Finding the pressure that gives AlBAsN (R3m) a chosen lattice parameter a

This section looks for the pressure that gives AlBAsN (R3m) a lattice parameter a of 2.9807 Å, allowing a tolerance of 0.0006 Å. The calculations were carried out with r2SCAN+rVV10 in VASP 6.6.1. Only a fixed set of settings was available for the calculations, namely 0, 0.5, 1 and 2 GPa, so the answer has to be one of these.

Starting at 0 GPa gives a value of 2.9842 Å. It is known that pressure usually shortens the lattice parameters. As the result up to this point was too high, this pointed towards 0.5 GPa, which gave 2.9810 Å. This lies close enough to the target of 2.9807 Å, and the search was therefore stopped after two runs.